This protocol describes a search through 10 crystals that contain cadmium for a band gap of 8.24 eV, within 0.30 eV. The candidates are calculated one by one with VASP at the r2SCAN0 level. Before these calculations, all structures were relaxed with PBEsol. We already know the mean atomic mass of all candidates, as listed here.

| candidate | structure | mean atomic mass (u) |
|---|---|---|
| K2ZnCdSb2 | P-6m2 | 83 |
| Mg3CdF8 | Amm2 | 28 |
| MgCdGe2O6 | R3 | 38 |
| CdS | rock salt | 72 |
| CdHgTeSe | R3m | 130 |
| Mg3CdF8 | Pmmm | 28 |
| ZnCdGeO4 | Imma | 45 |
| ZnCd2Hg2Se5 | Imm2 | 109 |
| Mg3CdO4 | P-43m | 31 |
| Zn3CdSe4 | P-43m | 78 |

The choice is guided by earlier results for crystals that contain cadmium. In those, crystals with a higher mean atomic mass mostly show a smaller band gap.

For ZnCd2Hg2Se5, the first candidate, the band gap is 1.72 eV.

The value falls short of the target. A candidate with a lower mean atomic mass is Mg3CdF8 (Amm2) (28 u), and its result is 8.30 eV.

The search is complete: this is the crystal we were after, found after two runs.